To find which of 9 crystals of three elements reaches a mean nearest-neighbour distance of 1.9333 Å within 0.0300 Å, the candidates are calculated in turn with PET-OMat-S in UPET 0.3.1.

Each candidate's mean atomic mass is already known. The table below lists these values.

| candidate | mean atomic mass (u) |
|---|---|
| TaNbN2 (C2/m) | 75.47 |
| Mn5Fe3Pt8 (Amm2) | 125.18 |
| Sm2TeS2 (P-3m1) | 98.49 |
| Al5GaN6 (R3) | 24.06 |
| TaWO5 (Amm2) | 63.54 |
| Mo2AlC (P6_3/mmc) | 57.72 |
| SrHfO3 (Pnma) | 62.82 |
| ZrTa2C3 (Cmcm) | 81.53 |
| Y2CdS4 (spinel) | 59.78 |

Among crystals of three elements, a higher mean atomic mass has mostly gone with a larger mean nearest-neighbour distance in earlier results. This trend guides the choice of candidates.

The first candidate is Mo2AlC, with a calculated mean nearest-neighbour distance of 2.2845 Å.

Because the value is too high, the search turns to Al5GaN6, which has a lower mean atomic mass (24.06 u). The calculation gives 1.9058 Å.

With this result inside the tolerance, the crystal is identified, and the workflow stops after two runs.